### AlGa2As2P (P3m1): finding the biaxial strain in the (11-20) plane that gives a chosen in-plane stress

For AlGa2As2P (P3m1), the in-plane stress depends on the biaxial strain in the (11-20) plane. Runs with GFN1-xTB in tblite 0.8.0 are used to find where it equals 1.773 GPa, within 0.200 GPa. The available runs are limited to -1.5, -0.75, +0.75 and +1.5 %.

A first calculation at −1.5 % gives −1.859 GPa.

The value so far is too low. It is known that more stretching needs more tensile stress. The next setting is therefore +0.75 %, on the side this points to. It gives 0.855 GPa.

The last two runs define a straight line. It meets the target at roughly +1.51 %, so the next run is at +1.5 %. The value is 1.740 GPa.

The result of 1.740 GPa at +1.5 % meets the target. In total, three runs were needed.

For reference, the next table records every run in this section. The rows follow the order in which the runs were made.

```
strain (%)  in-plane stress (GPa)
−1.5                       −1.859
0.75                        0.855
1.5                         1.740
```